A target elastic constant C44 among crystals of four elements

The task is to find, among 8 crystals of four elements, a crystal with an elastic constant C44 of 65 GPa, to within 2 GPa. Each candidate is calculated separately with SevenNet-l3i5 in SevenNet.

Before we begin, it helps to see what is known. Earlier calculations give the following volumes per atom for the candidates.

| candidate | structure | volume per atom (Å³) |
|---|---|---|
| YSc2Ga2N5 | I-4m2 | 14.2 |
| ScAlIn2O6 | R-3 | 11.6 |
| La2ScAlO6 | R-3 | 12.3 |
| Al4CoRhIr2 | P4/mmm | 13.2 |
| Sc2Co2N3Cl3 | P-6m2 | 15.8 |
| RbKZn2F6 | P4/mmm | 14.4 |
| Ti4AlMo2Sn | R-3m | 16.3 |
| TaNbSi3C5 | P3m1 | 12.0 |

We can make use of earlier results for crystals of four elements. In those, the volume per atom and the elastic constant C44 mostly move in opposite directions, so a larger volume per atom points to a lower elastic constant C44.

The search opens with Sc2Co2N3Cl3, whose elastic constant C44 turns out to be 7 GPa. The value is below the target. We therefore choose La2ScAlO6, which has a smaller volume per atom of 12.3 Å³, and obtain 64 GPa. We are now within the tolerance, so this is the crystal the search was meant to find.